**Finding a crystal with a target ionisation energy among films that contain oxygen**

Using PBEsol in CP2K, we compute the ionisation energy of 14 films that contain oxygen one by one until a candidate reaches 4.9 eV within 0.2 eV. The geometries stem from an earlier relaxation at the HSE06 level. For each candidate, the band gap is known from earlier calculations, as the following table shows.

| candidate | crystal structure | film | band gap (eV) |
|---|---|---|---|
| HfO2(010) | Pnma | 9.9 Å | 3.85 |
| MgGeO3(10-11) | R-3 | 16.4 Å | 2.59 |
| Ba3MoO6(010) | C2/m | 6.0 Å | 2.63 |
| LaNbO4(110) | C2/c | 9.8 Å | 3.99 |
| SrZnO2(010) | Pnma | 5.0 Å | 1.14 |
| Sr3SiO(100) | Pnma | 7.1 Å | 0.33 |
| Sc6TeO12(10-11) | R-3 | 11.8 Å | 2.97 |
| LaTaO4(110) | Cmc2_1 | 7.6 Å | 3.77 |
| Ba2Cu2O3(100) | C2/m | 6.5 Å | 1.61 |
| Ba2Sn3O8(110) | C2/m | 11.4 Å | 1.92 |
| Mg2V2O7(110) | C2/m | 15.1 Å | 2.83 |
| NbGaO4(001) | P2/c | 12.4 Å | 2.65 |
| TeO2(100) | P2_12_12_1 | 10.7 Å | 2.72 |
| Ca2Ge3O8(110) | C2/m | 5.1 Å | 3.12 |

Among films that contain oxygen, earlier results indicate that the band gap and the ionisation energy mostly rise together, with a larger band gap pointing to a higher ionisation energy. This guides the search.

1. Our first calculation, for MgGeO3(10-11), gives 5.9 eV.
2. To bring the value down, we move to Ba2Sn3O8(110), which has a smaller band gap (1.92 eV). Its result is 4.9 eV.

With this result inside the tolerance, the search identifies this crystal and concludes after two runs.